The strain along [001] under uniaxial stress required for a set phonon-limited electron mobility at 300 K across the stress in GaInP2 (P-4m2)

Which strain along [001] under uniaxial stress gives GaInP2 (P-4m2) a phonon-limited electron mobility at 300 K across the stress of 2501 cm²/(V s), to within 7 cm²/(V s)? Calculations with r2SCAN in VASP are used to find out. The mobility also draws on other calculations: HSE06 bands from VASP, and GGA electron–phonon couplings from Quantum ESPRESSO. Consider only -1, -0.5, 0, +0.5 and +1 %, since runs at any other setting are not possible here.

A first calculation at 0 % gives 2484 cm²/(V s).

This is too low. One run does not show which direction raises the value, so a second run is made at −1 %. It gives 2403 cm²/(V s).

The value moved away from the target, so we turn to +1 % on the other side. The result is 2549 cm²/(V s).

From the last two runs, a linear estimate gives +0.34 %. The run at the nearest setting, +0.5 %, yields 2506 cm²/(V s).

This meets the target of 2501 cm²/(V s) within the tolerance. The search ends after four runs.